Matching a wanted formation energy within crystals of four elements

Out of 16 crystals of four elements, we want the one with a formation energy of −0.349 eV/atom, within 0.050 eV/atom. Candidates are calculated in turn with PBE+D3(BJ), using GPAW.

This table gives the known mean atomic mass for every candidate.

| candidate | mean atomic mass (u) |
|---|---|
| Ta2PtWSe8 (P3m1) | 114.38 |
| KNbSb2O6 (P4mm) | 47.15 |
| NbW3Se4S4 (P3m1) | 90.71 |
| TaSn2Se2S4 (P-3m1) | 78.28 |
| W3MoTe2Se6 (P3m1) | 114.71 |
| TaMoTe2Se2 (P3m1) | 115.01 |
| W3SnSe2S6 (Pm) | 85.04 |
| Ti2ReMoS8 (P3m1) | 52.86 |
| VMo2Se2S4 (Cm) | 58.78 |
| SrGeCO (P3m1) | 47.06 |
| ZrHfSe2S2 (P-3m1) | 81.96 |
| AuBiAsI (R3m) | 151.94 |
| NbPtTe2Se2 (P3m1) | 116.85 |
| WMoTe3Se (Pm) | 123.59 |
| Ga2Sb2Te3Se3 (Cm) | 100.27 |
| Ti2As3P2Br3 (Cm) | 62.22 |

Earlier results for crystals of four elements show that those with a higher mean atomic mass mostly have a higher formation energy. We use this to choose the next candidate.

1. First up is ZrHfSe2S2, which gives −1.520 eV/atom.
2. Since that is too low, we choose AuBiAsI, with a higher mean atomic mass of 151.94 u, and obtain 0.011 eV/atom.
3. Drawing a line through the last two points, the target sits near a mean atomic mass of 135.48 u. WMoTe3Se comes closest with 123.59 u and gives −0.233 eV/atom.
4. From the last two results, a straight line gives a mean atomic mass of about 110.11 u. Closest among the rest is Ta2PtWSe8 at 114.38 u, which gives −0.506 eV/atom.
5. Fit a straight line to the last two results and the target falls at a mean atomic mass of roughly 119.68 u. We take NbPtTe2Se2, with 116.85 u, and get −0.325 eV/atom.

This is the crystal we were after, found after five runs.